**Finding a crystal with a chosen ionisation energy among films that contain mercury**

The task is to find, among 13 films that contain mercury, a crystal with an ionisation energy of 5.36 eV, to within 0.04 eV. Each candidate is calculated separately with r2SCAN in VASP 6.6.1. Earlier calculations provide a useful starting point. The table lists the mean nearest-neighbour distance of every candidate.

```
candidate         crystal structure    film  mean nearest-neighbour distance (Å)
ZnHgSeS(11-20)                 P3m1   6.1 Å                               2.3620
Hg3Te2Se(100)                 I-4m2   6.8 Å                               2.7273
CdHgSeS(11-20)                 P3m1   8.5 Å                               2.5300
Cd5HgS6(010)                     Cm   6.3 Å                               2.4922
HgS(110)                zinc blende  16.6 Å                               2.5034
CdHg4Te5(100)                 I-4m2   6.9 Å                               2.7990
CdHgS2(11-20)                   R3m   6.2 Å                               2.4869
MgBeHgS3(11-20)                P3m1   7.7 Å                               2.2421
MgHg2Te2S(11-20)               P3m1   6.7 Å                               2.6026
ZnHg2Te3(010)                  Imm2   6.9 Å                               2.7027
MgHgSe2(11-20)                  R3m   4.3 Å                               2.5260
ZnHgTeS(11-20)                 P3m1   4.3 Å                               2.3826
MgCdHgTe3(010)                 Imm2   4.6 Å                               2.7508
```

A trend from earlier results guides the choice. Among films that contain mercury, those whose mean nearest-neighbour distance is larger mostly have an ionisation energy that is lower. The first candidate is MgHgSe2(11-20), which gives 6.13 eV. We are above the target, so the next crystal should have a larger mean nearest-neighbour distance. CdHg4Te5(100) fits, with 2.7990 Å, and gives 5.11 eV. A straight line through the last two results puts the target at a mean nearest-neighbour distance of about 2.7321 Å. Of the crystals left, Hg3Te2Se(100) comes nearest, with 2.7273 Å. It gives 5.16 eV. That is too low, so next we pick a crystal with a smaller mean nearest-neighbour distance: MgHg2Te2S(11-20), at 2.6026 Å. It gives 5.56 eV. Following the straight line through the last two results leads to a mean nearest-neighbour distance near 2.6649 Å. The best match left is ZnHg2Te3(010), at 2.7027 Å. Its value is 5.21 eV. No crystal turned up this time. Taken together, the results and the search rule point to a mean nearest-neighbour distance between 2.6026 Å and 2.7027 Å. Yet every candidate still untried lies outside that interval. So the search closes here, and the best result remains that of ZnHg2Te3(010), with 5.21 eV.